The goal: among 9 crystals that contain lead, find a volume per atom of 23.60 Å³. Within 0.60 Å³ is fine. The volume per atom comes from vdW-DF-cx, run in SIESTA 5.4.2, candidate by candidate.

The table lists the mean atomic mass for each candidate. We have those numbers already.

| candidate | structure | mean atomic mass (u) |
|---|---|---|
| Ca3PbO | Pm-3m | 69 |
| ZrTiPb2O6 | R3m | 65 |
| Cs2PbO3 | Cmc2_1 | 87 |
| Ba2ZrPbO6 | P4/mmm | 67 |
| ZrTi2Pb3O9 | P-3m1 | 64 |
| Cu2SnPbS5 | P3m1 | 68 |
| CaPb3 | Cu3Au type | 165 |
| CsPbF3 | cubic perovskite | 79 |
| PbSe | rock salt | 143 |

In crystals that contain lead, earlier results link the two. A higher mean atomic mass mostly means a larger volume per atom. We let that steer the choice.

1. The first run is ZrTi2Pb3O9, and it gives 12.90 Å³.
2. Below target. Next is PbSe, whose mean atomic mass is higher, at 143 u. We get 29.42 Å³.
3. Too high. So next we want a lower mean atomic mass. That's Cs2PbO3, at 87 u. It gives 22.43 Å³.

So the search ends without a match. From what we have seen, and from the rule we used, the right crystal would have its mean atomic mass between 87 u and 143 u. No remaining candidate has that. The closest was Cs2PbO3, with 22.43 Å³.